The question for this entry: which of 10 crystals of space group R-3 has an effective hole mass of 0.456 mₑ, within 0.080 mₑ? We calculate the effective hole mass with PBEsol in GPAW, one candidate at a time. For each candidate, the band gap is known from earlier calculations and is given in the following table.

| candidate | band gap (eV) |
|---|---|
| ScInB2S6 | 1.237 |
| LaCd2SbO6 | 1.909 |
| LaMg2SbO6 | 3.505 |
| CaMnO3 | 1.653 |
| AlInB2O6 | 4.095 |
| HfCdB2O6 | 3.915 |
| TaNbAg2O6 | 1.338 |
| ZnSnBr6 | 0.852 |
| Ca3MgTe8 | 1.580 |
| ScCu3S3 | 0.927 |

Earlier results tell us that for crystals of space group R-3, the effective hole mass is mostly larger when the band gap is larger. That guides the choice here. We start with TaNbAg2O6, which gives 1.681 mₑ. That is too high, so next we take a crystal with a smaller band gap: ZnSnBr6, whose band gap is 0.852 eV. It gives 0.495 mₑ. The result lies within the tolerance, so this crystal is the one we wanted.